## Effect of biaxial strain in the (001) plane on the strain normal to the plane of TiGeO4 (Cmmm), with a target value in view

I search for the biaxial strain in the (001) plane that brings the strain normal to the plane of TiGeO4 (Cmmm) to -0.418 % ± 0.090 %, calculating with PBE in VASP 6.6.1. The settings I can compute are limited to -1.6, -0.8, +0.8 and +1.6 %.

At -1.6 %, the result is 1.003 %. So far the result is too high. Because a crystal that is stretched in a plane usually gets thinner across it, the next run used -0.8 %. It gives 0.482 %. Drawing a straight line through the last two results puts the target near +0.58 %. At +0.8 %, the nearest setting, I obtain -0.446 %. This meets the target within the tolerance, which ends the search after three runs.

I summarise all of these runs in the following table, in the order made.

```json
[
  {"strain (%)": -1.6, "normal strain (%)": 1.003},
  {"strain (%)": -0.8, "normal strain (%)": 0.482},
  {"strain (%)": 0.8, "normal strain (%)": -0.446}
]
```